# Which of the crystals that contain gallium has the wanted formation energy

Which of 9 crystals that contain gallium has a formation energy of -0.37 eV/atom, within 0.09 eV/atom? The formation energy is calculated for one candidate at a time with SevenNet-l3i5 in SevenNet 0.13.0. Known from earlier work, the mean nearest-neighbour distance of each candidate is shown below.

```json
[
  {"candidate": "CsRbGa6 (Cm)", "mean nearest-neighbour distance (Å)": 2.88},
  {"candidate": "GaBiTeO6 (P312)", "mean nearest-neighbour distance (Å)": 2.01},
  {"candidate": "VGa3 (Pm-3n)", "mean nearest-neighbour distance (Å)": 2.59},
  {"candidate": "GaIn4As4N (I4mm)", "mean nearest-neighbour distance (Å)": 2.53},
  {"candidate": "ScGaSnO5 (P2/m)", "mean nearest-neighbour distance (Å)": 1.97},
  {"candidate": "Ga2AsN (Pmn2_1)", "mean nearest-neighbour distance (Å)": 2.09},
  {"candidate": "AlGaO3 (R32)", "mean nearest-neighbour distance (Å)": 1.91},
  {"candidate": "GaBiO3 (cubic perovskite)", "mean nearest-neighbour distance (Å)": 2.11},
  {"candidate": "Nb2GaC (P6_3/mmc)", "mean nearest-neighbour distance (Å)": 2.36}
]
```

Previous work on crystals that contain gallium shows that their mean nearest-neighbour distances and formation energies mostly increase together, which guides the selection.

Starting with GaBiO3, we obtain a formation energy of -1.31 eV/atom. To raise the result, we choose Nb2GaC, whose mean nearest-neighbour distance of 2.36 Å is larger. The calculation gives -0.55 eV/atom. The last two results, joined by a straight line, reach the target at a mean nearest-neighbour distance of about 2.42 Å. Next comes GaIn4As4N, the closest left at 2.53 Å, which gives 0.09 eV/atom. No crystal meeting the condition was found in three runs. Taken together with the guiding rule, the results narrow the wanted mean nearest-neighbour distance to the interval between 2.36 Å and 2.53 Å. The untried candidates all lie outside it, so the search ends. The closest value obtained was -0.55 eV/atom, for Nb2GaC.